### Searching among crystals that contain tin for a given volume per atom

The search looks among 10 crystals that contain tin for one with a volume per atom of 24.8 Å³, to within 0.8 Å³. Candidates are calculated one after the other with RPBE+D4 in VASP 6.6.1. The mean atomic mass of each candidate is already known and is listed below:

| candidate | mean atomic mass (u) |
|---|---|
| SnSe (rock salt) | 99 |
| SnO2 (rutile) | 50 |
| SnO2 (fluorite) | 50 |
| Sr3SnO (Pm-3m) | 80 |
| SnO2 (Pa-3) | 50 |
| CsSnI3 (cubic perovskite) | 126 |
| AlSn (WC type) | 73 |
| SnSe2 (CdI2 type) | 92 |
| SnTe (CsCl type) | 123 |
| SnTe (rock salt) | 123 |

For crystals that contain tin, earlier results suggest that the volume per atom is mostly larger where the mean atomic mass is higher. The choice of candidates follows this trend.

The first candidate is SnO2 (fluorite), with a volume per atom of 11.2 Å³.

That is too low, so a crystal with a higher mean atomic mass comes next: SnSe2, whose mean atomic mass is 92 u. It gives 24.7 Å³.

This is the crystal the search was looking for, found after two runs.